Screening sheets that contain selenium for a target electron affinity

This brief records a search among 9 sheets that contain selenium for an electron affinity of 5.832 eV (tolerance 0.080 eV). Each candidate is calculated in turn with GPAW at the r2SCAN+D3(BJ) level.

Earlier calculations provide the mean nearest-neighbour distance for every candidate, as given in the following table.

```
candidate                     form  mean nearest-neighbour distance (Å)
WSeS                  single layer                                 2.45
BiSbTeSe2             single layer                                 2.90
Bi2Se3                    3 layers                                 2.89
GeSe2      turned 180°, Se over Se                                 2.55
PtSe2                     3 layers                                 2.51
Sb2Se3                single layer                                 2.82
ZrSn3Se8                  2 layers                                 2.69
GaSe                      2 layers                                 2.45
HgPSe3                    2 layers                                 2.27
```

Previous calculations on sheets that contain selenium show that a larger electron affinity is mostly found together with a larger mean nearest-neighbour distance. The next candidate is chosen with this in mind. The search starts with HgPSe3, and the result is 4.433 eV. The last value being too low, ZrSn3Se8 follows, with a larger mean nearest-neighbour distance of 2.69 Å. It returns 5.794 eV. This is the crystal that was sought, and the search ends here.